Worked example: finding the pressure at which Ta3NbO10 (Amm2) reaches a chosen band gap

We want the pressure that brings the band gap of Ta3NbO10 (Amm2) to 2.70 eV, with a tolerance of 0.02 eV. To find it, we run calculations with WC in GPAW at several settings. Keep in mind that the geometries come from an earlier relaxation with PBEsol. For this exercise, a calculation can be done at 0, 1.5, 3 and 4.5 GPa, but not in between or beyond these values.

At 0 GPa, the first calculation gives 2.46 eV. We began at one end of the range and got a value below the target. The search can only continue in one direction now. Trying 3 GPa gives 2.70 eV. This is within the tolerance, so the search ends here.